## Share of In replaced by Al required for a given effective hole mass in In3AsP2 (Cm)

Calculations with PBE+D3 in CP2K locate the share of In replaced by Al that brings the effective hole mass of In3AsP2 (Cm) to 0.279 mₑ, within 0.008 mₑ. Values exist only at 33.3, 66.7, 83.3 and 100 %, with no intermediate settings.

The first run, at 66.7 %, gives 0.254 mₑ. The value is too low, and one run does not show which way to go, so 33.3 % is tried next: 0.147 mₑ. Reversing direction, the next run at 100 % yields 0.308 mₑ. By a straight line through the two latest runs, the target lies at about 88 %, so 83.3 % is next, giving 0.277 mₑ. This meets the target within the tolerance and concludes the search.